The aim is to find the biaxial strain in the (010) plane at which the strain normal to the plane of Mg7ZnO8 (P2/m) reaches 1.64 %, within 0.10 %. Calculations with MACE-MPA-0+D3(BJ) in MACE answer this. Calculations could be carried out at -3, -1.5, +1.5 and +3 % and at no other settings.

The starting point is +3 %. It gives -1.27 %.

The result so far is too low. It is known that a crystal that is stretched in a plane usually gets thinner across it. The next run therefore uses +1.5 %. It gives -0.68 %.

A straight line through the last two runs reaches the target at about -4.4 %. The nearest available setting is -3 %. It gives 1.67 %.

The result falls within the tolerance. In total, the search took three runs.